Adjusting the share of Pb replaced by Ag to reach a target lattice parameter a in Pb (bcc)

We look for the share of Pb replaced by Ag at which Pb (bcc) has a lattice parameter a of 3.97 Å. A result within 0.03 Å of this counts as a match. All runs use PBE in GPAW 26.7.0. The settings available to us are limited to 0, 25, 50, 75 and 100 %, so the search has to stay within these values.

Our first calculation is at 50 %, and the result is 3.66 Å.

So far the value is too low. To learn which way to move, we need a second point, and we take it at 0 %. The result is 3.99 Å. Because this is within the tolerance, the search is finished after two runs.